Calculations with LDA in GPAW 26.7.0, done one candidate at a time, are used to find which of 8 crystals of space group R3m has a Fermi velocity of 5.95 ×10⁵ m/s within 0.10 ×10⁵ m/s. The geometries used here come from an earlier relaxation with PBEsol.

For every candidate the mean atomic mass is already available:

```
candidate  mean atomic mass (u)
HgPbTeSe                    154
YAuSeO                       95
NiAgPCl                      58
NbWC                         96
CrAgTeSe                     92
HgPbTeS                     142
SiSn2C                       69
VAgS2                        56
```

For crystals of space group R3m, earlier results show that the Fermi velocity is mostly higher where the mean atomic mass is higher. This rule guides which candidate comes next.

The first candidate is HgPbTeS, with a Fermi velocity of 4.98 ×10⁵ m/s. Since the result falls short of the target, HgPbTeSe follows, its mean atomic mass being higher at 154 u. The result is 5.91 ×10⁵ m/s. This crystal matches the target of 5.95 ×10⁵ m/s and is the one that was looked for. The search ends after two runs.